The question is which strain along [100] under uniaxial stress gives Ga4SbAsP2 (Amm2) a transverse strain of -0.7 %, allowing a deviation of 0.1 %. I answer it with the unnamed plane-wave code, at the PBE level. I can only run calculations at the following settings: -3, -1.5, +1.5 and +3 %.

I start at -3 % and obtain 0.6 %. Because a crystal that is stretched in one direction usually shrinks across it, a value that is too high tells me which side to search. I choose -1.5 % and obtain 0.3 %. Drawing a straight line through the two latest results, I expect the target at roughly +3.5 %. The nearest setting I can use is +3 %. It gives -0.7 %. This meets the target of -0.7 % within the tolerance, so no further run is needed.

Below, in order of execution, are all the runs covered in this entry.

| strain (%) | transverse strain (%) |
|---|---|
| -3 | 0.6 |
| -1.5 | 0.3 |
| 3 | -0.7 |